The aim is to find the biaxial strain in the (0001) plane at which ZnCu2SnO4 (P-3m1) has a density of 6.093 g/cm³, to within 0.008 g/cm³. The runs use PBEsol in GPAW. We can only run the calculations at -1.5, -1, -0.5 and 0 %.

Run one is at -0.5 %. It gives 6.034 g/cm³. Because stretching a crystal usually lowers its density and the current value is too low, the next setting to try is -1.5 %. This yields 6.114 g/cm³. With -1.5 % and -0.5 % on either side of the target, we try -1 % in between and get 6.074 g/cm³. The target of 6.093 g/cm³ lies between the results for -1.5 % and -1 %, which are neighbouring settings, but neither result is within the tolerance. The closest is -1 %, with 6.074 g/cm³. A straight line between the two results reaches the target at about -1.24 %.